# Selection by effective hole mass within a set of crystals of space group P3m1

Among 11 crystals of space group P3m1, which one has an effective hole mass of 0.204 mₑ? The tolerance is 0.010 mₑ. Candidates are calculated one after another with LDA in SIESTA.

The band gap of each candidate is known from earlier calculations. The values are listed below.

```
candidate   band gap (eV)
Ga3InSe2S2            0.9
MgCdHgSe3             0.3
Sc2AlInN4             2.0
Ga3InSe3S             0.6
ZrSi3C4               0.5
Al2GaSb2As            0.5
In3BN4                0.3
Al2Ga5InS8            1.1
Al2GaP3               1.5
CaMg2BiP              0.6
Zn2PI                 0.9
```

Within crystals of space group P3m1, the band gaps and effective hole masses from earlier results mostly rise together. A larger band gap thus points to a larger effective hole mass. This guides which candidate is tried next. Candidate one is In3BN4. Its calculated effective hole mass is 0.154 mₑ. The target is higher than this result. A candidate with a larger band gap is therefore chosen. ZrSi3C4, at 0.5 eV, gives 0.198 mₑ. This matches the target of 0.204 mₑ within the tolerance. It is the crystal that was sought.